Our aim was to tune the pressure until the mean nearest-neighbour distance of ThAu2 (P6/mmm) came within 0.002 Å of 2.936 Å. All runs were done in SevenNet 0.13.0 with SevenNet-0. Our choice was restricted to the settings we could actually run, which were 0, 1.5, 3, 4.5 and 6 GPa.

The run at 0 GPa comes out at 2.966 Å. Since pressure usually brings the atoms closer together and our value was too high, it made sense to try 3 GPa next. That run gave 2.950 Å.

A straight line through the last two runs reaches the target at about 5.6 GPa. The nearest setting we can use is 6 GPa, and it gives 2.935 Å. We stopped here, since this result is within the tolerance. In total the search took three runs.